**Finding a target Debye temperature among crystals that contain sulfur**

Finding which of the 13 crystals that contain sulfur has a Debye temperature of 460.18 K, within 10.00 K, meant calculating the candidates one after the other, which I did with PBEsol in GPAW. The mean atomic mass was known beforehand for all candidates, and I have listed it in the table below.

| candidate | structure | mean atomic mass (u) |
|---|---|---|
| Ge5Te4S | Cm | 90.6 |
| Ge4TeSeS2 | Cm | 70.2 |
| ZnHgS2 | P-4m2 | 82.5 |
| Zn2Hg2SeS3 | P3m1 | 88.4 |
| CaMoS4 | I4_1/a | 44.0 |
| Ga4Ag2As2Se3S | C2 | 76.1 |
| Na3AsS4 | I-43m | 34.0 |
| KLiMnS2 | I-4m2 | 33.0 |
| KMnAgS2 | I-4m2 | 53.2 |
| Li2S | P6_3/mmc | 15.3 |
| Na5LiS3 | Imm2 | 24.2 |
| HfSnS4 | I-4 | 70.9 |
| Mg2TeS | R3m | 52.1 |

The choice was guided by earlier results for crystals that contain sulfur, where those with a higher mean atomic mass mostly have a lower Debye temperature.

My first choice was Na3AsS4, and its Debye temperature turned out to be 195.44 K. This was too low, which called for a lower mean atomic mass. I chose Li2S at 15.3 u, and the result was 510.57 K. From a straight line through the last two results I estimated a mean atomic mass of about 18.3 u, and Na5LiS3, at 24.2 u, was the closest one still untried. Its result was 352.26 K. After three runs, the search has come up empty. Going by the results so far and the rule we used to pick candidates, the crystal we want should have a mean atomic mass between 15.3 u and 24.2 u, but none of the untried candidates falls in that range. The closest we got was Li2S's, at 510.57 K.